At which biaxial strain in the (001) plane does the band gap of Si3GeSn2N8 (Pm) come to 1.77 eV, to within 0.02 eV? Calculations with PBEsol in Quantum ESPRESSO 7.5 are used to answer this. Calculations are available only at the following settings: 0, +1.2, +2.4 and +3.6 %.

The initial setting is 0 %, and the corresponding result is 1.94 eV.

At the extreme setting used first, the value was too high. This leaves only the settings on one side to be tried. The run at +2.4 % gives 1.77 eV. This lies within the tolerance around the target of 1.77 eV, and the search ends after two runs.